The question addressed was at which strain along [1-100] under uniaxial stress the volume per atom of Ni4Bi3Sb (P-6m2) attains 18.78 Å³, within 0.02 Å³. It was answered by PET-MAD-S 1.6 calculations performed with UPET. The accessible settings are restricted to -3, -1.5, 0, +1.5 and +3 %, and no runs are possible at any other value.

Initially, +3 % was used, and 18.99 Å³ was obtained.

So far the result is too high. It is known that stretching a crystal usually gives it more volume. Accordingly, 0 % is chosen as the next setting, and 18.77 Å³ is obtained. This lies within the tolerance, and the search is ended.